We calculate the elastic constant C44 of 14 crystals that contain calcium one after another, with r2SCAN in VASP 6.6.1, until one lands within 2.0 GPa of 61.6 GPa.

Earlier calculations supply the formation energies listed here for all candidates.

| candidate | structure | formation energy (eV/atom) |
|---|---|---|
| SrCaO2 | P4/mmm | −3.077 |
| Ca6AuSiN2 | Fm-3m | −0.826 |
| CaAs2O6 | P-31m | −1.984 |
| CaAl2 | cubic Laves | −0.360 |
| CaIn3 | Cu3Au type | −0.402 |
| Ca6SiSnN2 | Fm-3m | −0.851 |
| CaPd2 | cubic Laves | −0.720 |
| Ca3MgC4N8 | R-3m | −0.994 |
| Ca6SiBiN2 | Fm-3m | −0.982 |
| Ca3GeO | Pm-3m | −1.745 |
| BaCaZr2O6 | P4/mmm | −3.554 |
| Ca2InAgSe4 | I-42m | −1.247 |
| CaMgGe | half-Heusler | −0.578 |
| Ca3PbO | Pm-3m | −1.776 |

Among crystals that contain calcium, earlier results show that a higher formation energy mostly goes with a lower elastic constant C44. This guides the choice.

We start with CaAl2. Its elastic constant C44 comes out as 47.1 GPa. That is too low, so the next candidate has a lower formation energy: Ca3MgC4N8, at −0.994 eV/atom. It gives 6.2 GPa. The result for Ca3MgC4N8 moves away from the target, against the rule of thumb, so the formation energy does not decide everything. Since the value is too low, we choose BaCaZr2O6, whose formation energy is lower at −3.554 eV/atom. Its result is 60.5 GPa. The value falls within the tolerance, which makes this the crystal the search looks for.